Selection of a crystal with a given maximum zone-centre phonon frequency without LO shift from crystals of four elements

The task is to find, among 13 crystals of four elements, one whose maximum zone-centre phonon frequency without LO shift equals 224.17 cm⁻¹ within 20.00 cm⁻¹. Each candidate is calculated in turn with UPET at the PET-OMat-S level.

The volume per atom of each candidate is known from earlier calculations and is listed in the following table.

| candidate | structure | volume per atom (Å³) |
|---|---|---|
| GaIn6SbAs6 | R3m | 29.713 |
| MnFe2Pd5Pt2 | P4mm | 14.568 |
| Sc2AlGaN4 | Cm | 10.420 |
| In2CuAuSn6 | C2 | 25.328 |
| Pb6Te2SeS3 | P2/m | 30.341 |
| BaAg2SnS4 | C2/m | 24.339 |
| Pb3TeSeS | P3m1 | 30.697 |
| KGe2BiP4 | I-4 | 25.076 |
| FeCuRh2F12 | P-1 | 12.643 |
| Ba2HfSe2S2 | I4/mmm | 29.266 |
| Zr2TiMoN4 | P3m1 | 11.212 |
| In3Co3Ni2Pd4 | P3m1 | 14.853 |
| HfTa2Nb2N5 | R-3m | 11.080 |

In earlier results for crystals of four elements, the volume per atom and the maximum zone-centre phonon frequency without LO shift mostly change in opposite directions: a larger volume per atom is accompanied by a lower maximum zone-centre phonon frequency without LO shift. The choice of candidates follows this trend.

Starting with Ba2HfSe2S2, the result is 324.44 cm⁻¹.

The value exceeds the target. Next, Pb3TeSeS is chosen for its larger volume per atom (30.697 Å³), and 173.01 cm⁻¹ is obtained.

A straight line through the last two results puts the target at a volume per atom of about 30.214 Å³. Of the remaining candidates, Pb6Te2SeS3 comes nearest (30.341 Å³) and gives 177.32 cm⁻¹.

Too low a value calls for a smaller volume per atom, and GaIn6SbAs6, with 29.713 Å³, is calculated next, yielding 234.10 cm⁻¹.

GaIn6SbAs6 meets the target with 234.10 cm⁻¹, after four runs.